Let's find which pressure brings the volume per atom of Si7SnC8 (Cm) to 10.85 Å³, within 0.02 Å³. The calculations use PBEsol in GPAW. Runs exist for 0, 3, 6 and 9 GPa. Those are the only settings we can pick from.

So first we try 0 GPa. That gives 11.01 Å³. The value so far is too high. We know that pressure lowers the volume per atom, so the next setting should lie on the side that corrects this. That points to 3 GPa, which gives 10.86 Å³. That meets the target of 10.85 Å³ within the tolerance. The search took two runs in total.